The task is to find which of 12 films with (11-20) faces has an ionisation energy of 6.305 eV, within 0.060 eV. The ionisation energy is calculated for one candidate at a time, with vdW-DF-C09 in SIESTA. These calculations start from structures relaxed with PBEsol.

For each candidate, the band gap is already known from previous calculations. The table collects these values.

| candidate | crystal structure | film | band gap (eV) |
|---|---|---|---|
| LiTaO3(11-20) | R3c | 5.1 Å | 3.88 |
| Ga3SbP2(11-20) | P3m1 | 8.0 Å | 0.87 |
| NaSnN(11-20) | P6_3mc | 10.0 Å | 0.77 |
| MgZn4Se4S(11-20) | R3m | 8.0 Å | 2.42 |
| InBAsP(11-20) | P3m1 | 7.4 Å | 0.78 |
| GaInSbN(11-20) | P3m1 | 3.9 Å | 1.41 |
| Al3Ga2AsP4(11-20) | R3m | 5.8 Å | 0.35 |
| CdSnP2(11-20) | R3m | 4.2 Å | 1.35 |
| ZnSiBiAs(11-20) | R3m | 8.3 Å | 0.27 |
| MgZn3O4(11-20) | P3m1 | 6.5 Å | 1.96 |
| GaAs(11-20) | wurtzite | 8.0 Å | 1.46 |
| CdPbSeS(11-20) | R3m | 6.1 Å | 2.08 |

Within films with (11-20) faces, the ionisation energy is mostly higher where the band gap is larger. This rule from earlier results directs the search.

GaInSbN(11-20) is calculated first. It gives 4.857 eV.

Too low a value calls for a larger band gap. The next candidate is MgZn4Se4S(11-20), at 2.42 eV. The result is 6.007 eV.

The result is too low. So the search turns to a larger band gap. The choice is LiTaO3(11-20), at 3.88 eV. Its result is 6.334 eV.

The tolerance is met. The search ends after three runs.